# Finding a target Young's modulus within crystals of four elements

Here I try to find, out of 9 crystals of four elements, one whose Young's modulus is 146 GPa within 5 GPa. Each candidate is calculated separately with PET-OMat-S in UPET.

Earlier calculations provide the volume per atom for each candidate, as follows.

\begin{tabular}{lrr}
\hline
candidate & structure & volume per atom (Å³) \\
\hline
MgZnMo2O8 & P2 & 11.3 \\
AlInAsP & Pm & 24.8 \\
KBaAl2Au2 & Cm & 26.9 \\
YCr2BiO6 & R3 & 12.9 \\
LiInCuAu & F-43m & 15.9 \\
NaCdAu2Ge2 & Imm2 & 21.2 \\
Fe3Co3Ni5Pt & Pm & 11.5 \\
CoNiMoSi3 & R3m & 13.7 \\
Y2MnNiPb2 & P-4m2 & 23.4 \\
\hline
\end{tabular}

Among crystals of four elements, those with a larger volume per atom have mostly shown a lower Young's modulus in earlier results. I relied on this when selecting candidates. For KBaAl2Au2, the first candidate, I get 36 GPa. That is too low, so I take a crystal with a smaller volume per atom next: LiInCuAu, with 15.9 Å³. It gives 62 GPa. Since the value is below the target, I choose Fe3Co3Ni5Pt, whose volume per atom is smaller at 11.5 Å³. Its result is 231 GPa. A linear estimate from the last two results points to a volume per atom near 13.7 Å³. The closest remaining candidate is CoNiMoSi3, at 13.7 Å³, which gives 169 GPa. I am ending the search without a match. From the results so far and the rule that guided the search, the crystal I want should have a volume per atom between 13.7 Å³ and 15.9 Å³, but none of the untried candidates falls in that range. The closest result was that of CoNiMoSi3, at 169 GPa.